### Finding the biaxial strain in the plane normal to [001] at which Ge2Sb2Te5 (P-3m1) reaches a target volume per atom

For Ge2Sb2Te5 (P-3m1), the aim is to find the biaxial strain in the plane normal to [001] at which the volume per atom comes to 28.69 Å³, within 0.06 Å³, using PBEsol calculations in the unnamed plane-wave code. Only the settings -1.81, -1.51, -0.89, 0 and +2.15 % were available for the runs.

Starting at −1.51 %, the calculation gives 28.50 Å³. It is known that stretching a crystal usually gives it more volume. With the present value too low, the next run therefore uses −0.89 %, which yields 28.68 Å³. The tolerance is satisfied at this point, which concludes the search.